### A target minimum direct gap among crystals of space group R3m

Goal: find, among 13 crystals of space group R3m, a crystal whose minimum direct gap is 1.62 eV within 0.05 eV. Calculations use rSCAN in GPAW 26.7.0, one candidate at a time. For the structures, a prior PBE+D3(BJ) relaxation was used. Candidates and their known mean atomic mass:

```json
[
  {"candidate": "WSeS", "mean atomic mass (u)": 98.29},
  {"candidate": "Zn2AsI", "mean atomic mass (u)": 83.15},
  {"candidate": "In2SeS", "mean atomic mass (u)": 85.17},
  {"candidate": "WS2", "mean atomic mass (u)": 82.65},
  {"candidate": "InSe", "mean atomic mass (u)": 96.90},
  {"candidate": "InTe", "mean atomic mass (u)": 121.21},
  {"candidate": "MoTeSe", "mean atomic mass (u)": 100.84},
  {"candidate": "Al2SeS", "mean atomic mass (u)": 41.25},
  {"candidate": "MoSeS", "mean atomic mass (u)": 68.99},
  {"candidate": "MoS2", "mean atomic mass (u)": 53.36},
  {"candidate": "InS", "mean atomic mass (u)": 73.44},
  {"candidate": "Ga2SeS", "mean atomic mass (u)": 62.62},
  {"candidate": "Mg2AsI", "mean atomic mass (u)": 62.61}
]
```

For crystals of space group R3m, past results show a higher mean atomic mass usually together with a smaller minimum direct gap. Candidates are picked accordingly.

For InSe, the first candidate, the calculated minimum direct gap is 0.66 eV.

Below target, so the next pick is Ga2SeS, whose mean atomic mass, 62.62 u, is lower. Result: 1.61 eV.

Found it. This crystal meets the tolerance after two runs.